At which pressure does the band gap of SF6 (Im-3m) come to 5.882 eV, within 0.006 eV? The search answers this with rev-vdW-DF2 calculations in Quantum ESPRESSO 7.5. Calculations are available only at 0, 2, 4, 6 and 8 GPa.

The search starts at 0 GPa. The result is 5.868 eV.

The first run used an extreme setting. Its value was too low. Only settings on one side remain. The next run uses 4 GPa. It gives 5.942 eV.

Between 0 GPa and 4 GPa the value passes the target. The next run is placed at 2 GPa. It gives 5.883 eV.

The target of 5.882 eV is reached within the tolerance. The search ends after three runs.

Interpolation between the runs puts exactly 5.882 eV at about 1.87 GPa.